Calculations with r2SCAN in GPAW 26.7.0 determine at which biaxial strain in the (001) plane the volume per atom of AlSb (zinc blende) reaches 29.99 Å³ within 0.04 Å³. Calculations are available only at 0, +1, +2 and +3 %.

The calculation at +3 % comes first and gives 30.26 Å³. The result is too high. It is known that stretching a crystal usually gives it more volume, which points to +1 %. The run at +1 % gives 29.68 Å³. From a straight line through the last two results, the target lies at about +2.1 %. We run at +2 %, the nearest setting available, and obtain 29.97 Å³. The target of 29.99 Å³ is thus met within tolerance, after three runs.

The table below gives every run in chronological order.

\begin{tabular}{lr}
\hline
strain (\%) & volume per atom (Å³) \\
\hline
3 & 30.26 \\
1 & 29.68 \\
2 & 29.97 \\
\hline
\end{tabular}